The aim here is to find, among 12 films that contain oxygen, one with an ionisation energy of 6.651 eV to within 0.100 eV. Each candidate is calculated in turn using AM05 in SIESTA 5.4.2. All calculations start from structures that had already been relaxed with PBE.

The table below summarizes what earlier calculations give for the band gap of each candidate.

```
candidate       crystal structure    film  band gap (eV)
TiO2(001)                    Pnma   9.0 Å           2.41
SiO2(110)                     I-4  18.8 Å           3.95
Li2PdO2(010)                 Immm   3.8 Å           1.12
MgZnO2(100)                  C2/m  19.3 Å           2.27
Ba2LaNbO6(010)               C2/m   6.1 Å           2.80
HfO2(010)                  P2_1/c   5.2 Å           2.37
Al2O3(0001)                  R-3c   6.6 Å           5.01
Al4GeO8(001)                 C2/m  22.8 Å           1.81
ZrO2(100)                I4_1/amd   8.1 Å           3.64
AlAuO2(11-20)            P6_3/mmc   7.3 Å           0.73
MgO(100)                 P4_2/mnm  13.9 Å           2.91
Zr3HfO8(001)                 Immm   6.9 Å           3.61
```

Among films that contain oxygen, earlier results indicate that the band gap and the ionisation energy tend to rise together. This is used to guide the choice.

Starting with MgO(100), the calculation gives 5.189 eV. The last result is too low, which points to a crystal with a larger band gap. For ZrO2(100), with 3.64 eV, we get 6.606 eV. This is the crystal we were looking for, so the search stops here.